Which of the 12 crystals that contain aluminium has an effective electron mass of 0.635 mₑ, within 0.010 mₑ? To answer this, candidates were calculated one after another with PBE in CP2K. The geometries were taken from earlier relaxations performed with LDA.

For reference, the previously calculated band gap of each candidate is given in the table.

| candidate | structure | band gap (eV) |
|---|---|---|
| LaScAlInO6 | R3 | 3.02 |
| Al5SbAs3P | R3m | 0.40 |
| AlInO3 | P6_3/mmc | 2.53 |
| LaScAlBiO6 | R3 | 2.85 |
| Al4GaInN6 | P3m1 | 1.63 |
| Al5GaN6 | P31m | 3.96 |
| GaAlSb2 | Cm | 0.39 |
| La2ScAlO6 | P4/mmm | 2.80 |
| Zn2AlGa2InO8 | Pm | 1.63 |
| Al2Ga3InN6 | Cm | 2.05 |
| ScZnAlO4 | R3m | 3.42 |
| LaLuAl2O6 | I-42m | 3.83 |

For crystals that contain aluminium, previous calculations indicate that those with a larger band gap mostly also have a larger effective electron mass, and the next candidate was chosen on this basis. The initial candidate was LaScAlInO6, whose effective electron mass came out at 0.447 mₑ. With the result below the target, the search moved to LaLuAl2O6, whose band gap is larger at 3.83 eV, and obtained 0.639 mₑ. As the value lies within the tolerance, this is the crystal sought, found after two runs.